# Tuning the Fermi velocity of GaBBi2 (P3m1) through the biaxial strain in the (0001) plane

The aim of this part of the work was to locate the biaxial strain in the (0001) plane for which the Fermi velocity of GaBBi2 (P3m1) equals 3.80 ×10⁵ m/s within a tolerance of 0.04 ×10⁵ m/s. The calculations were carried out with PBEsol+D3(BJ) in GPAW. All calculations were performed on structures that had previously been relaxed with PBE. Since runs are possible only at -0.8, 0, +0.8 and +1.6 %, the answer is restricted to these values.

An initial calculation at 0 % yields 4.26 ×10⁵ m/s.

With the value above the target and only one run available, we probed the dependence with a calculation at +1.6 %, which gives 3.80 ×10⁵ m/s. This is close enough to the target of 3.80 ×10⁵ m/s to fall within the tolerance, which ended the search.